We want the biaxial strain in the (0001) plane at which the band gap of Ga2O3 (R-3c) reaches 2.817 eV, within 0.030 eV. LDA calculations in GPAW answer this. Before these calculations we relax all structures with PBEsol. The runs exist for -1.6, -0.8, 0, +0.8 and +1.6 %, and for no other settings.

At 0 % the calculation gives 2.690 eV. The value is too low. One run does not show which way to go, so we try +1.6 %. It gives 2.395 eV.

A straight line through the last two runs reaches the target at about -0.69 %. The nearest available setting is -0.8 %. It gives 2.813 eV. That is close enough to 2.817 eV, and we stop here after three runs.

For reference, the table collects all runs in order.

| strain (%) | band gap (eV) |
|---|---|
| 0 | 2.690 |
| 1.6 | 2.395 |
| -0.8 | 2.813 |